Which of 11 films with (111) faces has a surface energy of 2.80 J/m², within 0.07 J/m²? Candidates are calculated one after another with PET-OMat-S in UPET. From earlier calculations, the mean nearest-neighbour distance of every candidate is already known:

| candidate | crystal structure | film | mean nearest-neighbour distance (Å) |
|---|---|---|---|
| Cu(111) | fcc | 10.3 Å | 2.55 |
| MnPt3(111) | Cu3Au type | 9.1 Å | 2.73 |
| TiPt3(111) | Cu3Au type | 11.3 Å | 2.71 |
| CoPt3(111) | Cu3Au type | 6.6 Å | 2.69 |
| La3In(111) | Cu3Au type | 11.7 Å | 3.45 |
| IrSi2(111) | fluorite | 9.8 Å | 2.44 |
| Zr3Cd(111) | Cu3Au type | 10.1 Å | 3.06 |
| FeCo3(111) | Cu3Au type | 4.0 Å | 2.42 |
| In2Au(111) | antifluorite | 11.3 Å | 2.87 |
| AgSn2(111) | fluorite | 11.8 Å | 2.91 |
| Fe(111) | bcc | 7.2 Å | 2.38 |

For films with (111) faces, earlier results show that the surface energy is mostly lower where the mean nearest-neighbour distance is larger. This rule guides which candidate comes next.

1. Starting with In2Au(111) gives 0.45 J/m².
2. With the result too low, Fe(111) is chosen for its smaller mean nearest-neighbour distance of 2.38 Å. It returns 2.77 J/m².

The search ends here, since this crystal meets the target of 2.80 J/m².